ZrHfN2 (P-6m2): adjusting share of N replaced by C to reach a wanted lattice parameter a

For ZrHfN2 (P-6m2), we look for the share of N replaced by C that brings the lattice parameter a to 3.1712 Å, allowing a tolerance of 0.0010 Å. Each run is a calculation with PBE in VASP. The calculations are limited to a fixed set of settings, namely 0, 5.56, 12.5 and 25 %, and no values in between are available.

At 25 %, the starting point, the result is 3.1946 Å.
With the first run at one end of the range and its value too high, there is only one direction left to search. 12.5 % comes next and yields 3.1837 Å.
The step helped but fell short, so we push on to 0 %, which yields 3.1713 Å.
This result is within the tolerance, so the search is finished.